The question here is which of 13 point defects in crystals that contain titanium has a defect formation energy of 4.947 eV, within 0.200 eV, with the defect formation energy calculated for one candidate at a time at the PBE level in CP2K.

For each of the candidates, the maximum shift of a host atom has already been calculated in earlier work, and these values are collected in the table below.

| candidate | crystal structure | defect | max. shift of a host atom (Å) |
|---|---|---|---|
| Ti3NbSi4 | Pmmm | Ti vacancy (site 3 of 3), −1.2% biaxial strain in the (001) plane, cell of 31 atoms | 0.2 |
| TiCo2 | cubic Laves | Ti-on-Co antisite, cell of 24 atoms | 0.1 |
| Zr2HfTiO8 | I-4 | O vacancy (3-fold site), cell of 23 atoms | 0.2 |
| HfTiPb2O6 | P4mm | O vacancy (next to 2 Hf), cell of 29 atoms | 0.5 |
| TiNiSi4 | R-3m | Ni vacancy, cell of 23 atoms | 0.2 |
| TiIrO4 | Cmmm | Ti vacancy, cell of 23 atoms | 0.2 |
| ZrTiPb2O6 | Pmm2 | Pb vacancy, cell of 29 atoms | 0.8 |
| HfTi3O8 | Pm | O vacancy (site 6 of 8), cell of 23 atoms | 0.5 |
| TiAl4Cu | Cmmm | Al vacancy (site 3 of 5), cell of 23 atoms | 0.2 |
| TiTa2Si4Ge2 | C2 | Ta vacancy, cell of 26 atoms | 0.2 |
| ZrTi2GeO8 | Pm | Ge-on-Ti antisite (site 2 of 2), cell of 24 atoms | 0.1 |
| TiNb2Al9 | C2/m | C interstitial, cell of 37 atoms | 0.1 |
| TiSeS | – | S-on-Se antisite, sheet, cell of 36 atoms | 0.0 |

The choice of candidates was guided by earlier results for point defects in crystals that contain titanium, in which a larger maximum shift of a host atom is mostly accompanied by a higher defect formation energy. Beginning with the C interstitial in TiNb2Al9, one obtains a defect formation energy of 0.892 eV. Too low a result leads next to the O vacancy in HfTiPb2O6, whose maximum shift of a host atom of 0.5 Å is larger, and the calculation gives 4.942 eV. The calculation for the O vacancy in HfTiPb2O6 gives 4.942 eV, which meets the target, so two runs suffice.